The search covers 8 crystals that contain tantalum and looks for a maximum zone-centre phonon frequency without LO shift of 396.2 cm⁻¹ within 10.0 cm⁻¹. Each candidate is calculated in turn with PET-OMat-S in UPET 0.3.1.

The volume per atom of every candidate is known from earlier calculations and is listed below.

```
candidate  structure  volume per atom (Å³)
Zr2TaMoB8       Pmmm                 9.615
TaNb2CN2        Amm2                11.246
TaNbP2          Pmm2                16.062
ScTaInC        P-6m2                16.924
TaNbWSi6        I4mm                14.408
HfTaVN3         P3m1                10.477
Ta4W3            R3m                17.822
TaNbO4       P-42_1m                12.124
```

For crystals that contain tantalum, the maximum zone-centre phonon frequency without LO shift is mostly lower where the volume per atom is larger, according to earlier results. The next candidate is chosen on this basis.

Run 1: Ta4W3, giving 172.2 cm⁻¹. This is too low, so the next candidate has a smaller volume per atom: TaNbWSi6, with 14.408 Å³. It gives 401.9 cm⁻¹. TaNbWSi6 meets the target with 401.9 cm⁻¹.